Which of 11 crystals of space group P-6m2 has a maximum zone-centre phonon frequency without LO shift of 304.52 cm⁻¹, within 20.00 cm⁻¹? We calculate the maximum zone-centre phonon frequency without LO shift with MACE-MPA-0 in MACE, one candidate at a time. Earlier calculations give the mean nearest-neighbour distance of each candidate:

| candidate | mean nearest-neighbour distance (Å) |
|---|---|
| Na2LiNbO4 | 2.05 |
| GaInBi2Se6 | 2.71 |
| In2CuGeO6 | 1.97 |
| Cu3SeS2 | 2.28 |
| Ti2BrN | 2.34 |
| BaCaV2O6 | 2.13 |
| Lu2ScAlO6 | 2.01 |
| YSc2AlO6 | 2.03 |
| Tl3BrCl2 | 3.31 |
| In3Au8Bi | 2.84 |
| Y2MnCoO6 | 2.00 |

Earlier results on crystals of space group P-6m2 guide the selection. Where the mean nearest-neighbour distance is larger, the maximum zone-centre phonon frequency without LO shift is mostly lower.

1. The first calculation treats In2CuGeO6 and yields 688.84 cm⁻¹.
2. Since the value is too high, we choose GaInBi2Se6, whose mean nearest-neighbour distance is larger at 2.71 Å. Its result is 204.97 cm⁻¹.
3. That is too low, so the next candidate has a smaller mean nearest-neighbour distance: Ti2BrN, at 2.34 Å. It gives 296.83 cm⁻¹.

The search stops at Ti2BrN: its value of 296.83 cm⁻¹ meets the target.